The question is what biaxial strain in the (001) plane brings the volume per atom of YSc2In2N5 (Cm) to 12.66 Å³, give or take 0.02 Å³. It is settled by PBE calculations in VASP 6.6.1. No setting other than -3, -2, -1 and 0 % can be run.

A first run is made at -3 %. It gives 12.37 Å³.

The value so far is too low. Since stretching a crystal usually gives it more volume, the next setting is -2 %, on the side this points to. It gives 12.49 Å³.

A straight line through the last two runs reaches the target at about -0.6 %. The nearest available setting, -1 %, gives 12.65 Å³.

The result is within the tolerance. The search is complete after three runs.

Table of runs, in order of calculation.

```
strain (%)  volume per atom (Å³)
-3                         12.37
-2                         12.49
-1                         12.65
```